**Screening crystals that contain aluminium by Fermi velocity**

The aim is to find, among 10 crystals that contain aluminium, one with a Fermi velocity of 2.51 ×10⁵ m/s to within 0.20 ×10⁵ m/s. Each candidate was calculated in turn with TPSS in VASP 6.6.1. The geometries used here come from an earlier relaxation with r2SCAN. The table lists the known mean atomic mass of every candidate.

```
candidate         mean atomic mass (u)
InAlSb2 (Amm2)                   96.33
TiAl (CsCl type)                 37.42
TiAl2Ag (P3m1)                   52.43
NbAlN2 (P3m1)                    36.98
Zr2TiAl (P4/mmm)                 64.32
AlInAs2 (P-6m2)                  72.91
AlCuAgPt (Pmmm)                  98.37
TiAlRu2 (P4/mmm)                 69.25
AlWN2 (P3m1)                     59.71
AlMoN2 (P3m1)                    37.74
```

Among earlier results for crystals that contain aluminium, those with a higher mean atomic mass mostly have a higher Fermi velocity, which guides the choice here.

For InAlSb2, the first candidate, the Fermi velocity is 7.23 ×10⁵ m/s. Too high. A lower mean atomic mass should help, so AlMoN2 (37.74 u) comes next, giving 2.30 ×10⁵ m/s. That is too low, so next is a crystal with a higher mean atomic mass: TiAl2Ag, at 52.43 u. It gives 2.36 ×10⁵ m/s. So this is the one, and the search is complete after three runs.